For Mn2Sn (P6_3/mmc), we look for the biaxial strain in the (0001) plane that brings the density of states near the Fermi level to 0.89 states/eV per atom, within 0.01 states/eV per atom. Each setting is calculated with PBEsol, using VASP 6.6.1. The available settings are -2, -1, +1 and +2 %. Runs at other values are not possible.

Starting at +2 %, the value comes out as 0.66 states/eV per atom. Next run: -1 %, which gives 0.86 states/eV per atom. It was chosen because the first run used a setting at one end of the range and gave too low a value, so all remaining candidates lie on one side. Not far enough yet. The next setting, -2 %, lies further in the same direction and gives 0.88 states/eV per atom. With this, the target 0.89 states/eV per atom is met within the tolerance. The search is complete.